Which crystal has a Fermi velocity of 6.3 ×10⁵ m/s, within 0.1 ×10⁵ m/s? There are 12 crystals that contain nickel to choose from. We calculate the Fermi velocity for one at a time, with RPBE in GPAW 26.7.0. Before these calculations, the structures had been relaxed with PBEsol.

The table lists the known mean atomic mass of each candidate.

\begin{tabular}{lrr}
\hline
candidate & structure & mean atomic mass (u) \\
\hline
CoNiCu2 & P4mm & 61.2 \\
FeNi & P4/mmm & 57.3 \\
NiAg & R-3m & 83.3 \\
MnNiPdPt & Pmmm & 103.8 \\
AlNiCu & I4mm & 49.7 \\
CoNiPdPt & Pmmm & 104.8 \\
FeNiPdPt & Pmmm & 104.0 \\
NiPdSiGe & P4mm & 66.5 \\
NiGe & NiAs type & 65.7 \\
AlNi & R-3m & 42.8 \\
FeCoNiPd & Pmmm & 70.0 \\
FeNi & R-3m & 57.3 \\
\hline
\end{tabular}

Among crystals that contain nickel, a higher mean atomic mass mostly goes with a lower Fermi velocity. This is known from earlier results, and it guides our choice.

Start with CoNiPdPt. Its Fermi velocity is 2.8 ×10⁵ m/s.

We are too low. A crystal with a lower mean atomic mass should help. FeNi (P4/mmm) has 57.3 u and gives 4.8 ×10⁵ m/s.

Too low. We move to a lower mean atomic mass and choose AlNi (42.8 u). This gives 6.4 ×10⁵ m/s.

The search ends here, since this crystal is the one we looked for.